### Screening crystals of space group Fd-3m that contain oxygen by elastic constant C12

Which of these 12 crystals of space group Fd-3m that contain oxygen reaches an elastic constant C12 of 176 GPa, within 3 GPa? We find out by running SevenNet-0 in SevenNet on one candidate after another. Earlier calculations give us the formation energy of every candidate, listed below.

| candidate | formation energy (eV/atom) |
|---|---|
| Os2Sb2O7 | -1.046 |
| Ti2Sb2O7 | -2.149 |
| Si2Sb2O7 | -1.813 |
| Lu2Hf2O7 | -3.587 |
| Sc2Os2O7 | -2.039 |
| Hf2Sb2O7 | -2.379 |
| Os2As2O7 | -0.823 |
| Sn2Sb2O7 | -1.402 |
| Y2Si2O7 | -3.088 |
| Sc2Zr2O7 | -3.219 |
| In2Os2O7 | -1.195 |
| Lu2Zr2O7 | -3.432 |

Among crystals of space group Fd-3m that contain oxygen, a higher formation energy mostly goes with a higher elastic constant C12, according to earlier results. That helps us pick the next candidate.

The first candidate, In2Os2O7, comes out at 131 GPa. Below the target, so we choose Os2As2O7, whose formation energy of -0.823 eV/atom is higher, and obtain 182 GPa. Going by a straight line through the last two points, a formation energy of about -0.867 eV/atom should hit the target. The nearest candidate left is Os2Sb2O7 (-1.046 eV/atom), giving 174 GPa. This is the crystal we were looking for, found after three runs.